To find where the density of InN (wurtzite) comes to 7.02 g/cm³, within 0.01 g/cm³, we vary the biaxial strain in the (0001) plane and calculate each setting with PBEsol in Quantum ESPRESSO 7.5. Only the settings -2.25, -1.5, -0.75 and 0 % are available for calculation.

At 0 %, the calculation returns 6.95 g/cm³. The value so far is too low. Since stretching a crystal usually lowers its density, the next run moves to -0.75 %, which gives 7.01 g/cm³. This result lies close enough to the target of 7.02 g/cm³, and the search ends after two runs.